The task is to find, among 9 crystals that contain silicon, one with a minimum direct gap of 1.193 eV ± 0.200 eV. Candidates are calculated one by one with LDA in VASP. The crystal structures used here were relaxed beforehand with r2SCAN. The candidates and their known mean atomic mass are as follows:

\begin{tabular}{lrr}
\hline
candidate & structure & mean atomic mass (u) \\
\hline
Mg2SiGeSe6 & R3 & 62.3 \\
Ca3SiS & P3m1 & 36.1 \\
Ca2SiO4 & Pnma & 24.6 \\
Cd2SiSnP4 & I-4 & 61.9 \\
Ba2SiGeO6 & Fm-3m & 47.1 \\
Si3Ge4Sn & Pmm2 & 61.7 \\
K3SiF7 & P4/mbm & 25.3 \\
Zn4SiSnO8 & F-43m & 38.3 \\
Cd2SiGeO6 & R3 & 42.2 \\
\hline
\end{tabular}

Earlier results for crystals that contain silicon show that a higher mean atomic mass mostly goes with a smaller minimum direct gap. This guides the choice among the candidates. The search starts with Ca2SiO4. The result is 4.182 eV. The result is above the target, so a crystal with a higher mean atomic mass comes next. This is Ba2SiGeO6, with 47.1 u. Its result is 0.152 eV. A straight line through the last two results reaches the target at a mean atomic mass near 41.3 u. The closest candidate still left is Cd2SiGeO6 (42.2 u), which gives 2.185 eV. Nothing was found in three runs. By the search rule and the results so far, the mean atomic mass of the wanted crystal lies between 42.2 u and 47.1 u. No candidate left to try falls there. The closest was Cd2SiGeO6's, 2.185 eV.